Runs with PBEsol in VASP determine the biaxial strain in its plane at which NbMoTe2Se2 (single layer) has a density of states near the Fermi level of 0.455 states/eV per atom, within 0.006 states/eV per atom. Runs are possible at -3, -1.5, 0, +1.5 and +3 % only.

The search begins at 0 %, which yields 0.469 states/eV per atom.

The result lies above the target. A second run at −1.5 % shows the direction and gives 0.454 states/eV per atom.

This meets the target of 0.455 states/eV per atom within the tolerance, so no further run follows.